# Finding the pressure that gives Li2NbAgO4 (P-6m2) its wanted volume per atom

The task: find the pressure that gives Li2NbAgO4 (P-6m2) a volume per atom of 13.414 Å³, within 0.090 Å³. We use PBE in SIESTA 5.4.2. Only the settings 0, 4, 8 and 12 GPa are available for a run, and the search stays within them.

Starting at 12 GPa, we find 11.638 Å³. So far the value is too low. We know that pressure lowers the volume per atom. This points to 8 GPa as the next setting, and it yields 12.026 Å³.

The value moves toward the target without reaching it. A run further on, at 0 GPa, returns 13.358 Å³. The search ends here, since the result matches 13.414 Å³ within the tolerance.